This entry seeks a crystal with a band gap of 1.143 eV, within 0.100 eV, among 10 crystals that contain tungsten. Each candidate is calculated in turn with HSE06, using VASP 6.6.1. Before these calculations, the structures were relaxed with PBEsol. For all candidates the mean atomic mass is available in advance:

| candidate | structure | mean atomic mass (u) |
|---|---|---|
| Li2WSnO6 | P4/m | 41.2 |
| WSnO5 | Pmc2_1 | 54.6 |
| WSi2O6 | C222 | 37.3 |
| Ba2CuWO6 | Fm-3m | 61.8 |
| ZrWMoO8 | Cm | 45.4 |
| V2WMoO10 | P-4 | 38.7 |
| WSe3 | ReO3 type | 105.2 |
| WS3 | P-42_1m | 70.0 |
| WMoTeO9 | P2/m | 45.9 |
| WMoO6 | Fm-3m | 47.0 |

For crystals that contain tungsten, earlier calculations indicate that the band gap is mostly smaller where the mean atomic mass is higher. The selection of candidates follows this trend.

1. For WSi2O6, the first candidate, the band gap comes out at 1.899 eV.
2. With the result above the target, WMoO6 follows, having a mean atomic mass of 47.0 u, which is higher. Its result is 1.083 eV.

The result falls within the tolerance of the target, so this is the crystal being sought.